Exercise: setting the shortest interatomic distance of GeTe (R3m) by changing the compressive stress along z

We want to know at which compressive stress along z the shortest interatomic distance of GeTe (R3m) comes to 2.801 Å, allowing 0.003 Å either way. r2SCAN calculations in the unnamed code will tell us. The available runs cover -1, -0.5, 0 and 5 GPa, and no other settings.

Our first run is at 0 GPa. The result is 2.815 Å.

This value is above the target. With only one point, the direction is not yet clear, so we try -0.5 GPa next and get 2.809 Å.

A linear estimate based on the last two runs points to about -1.17 GPa. We take the nearest available setting, -1 GPa, which gives 2.800 Å.

That is close enough to the target of 2.801 Å, and we stop after three runs.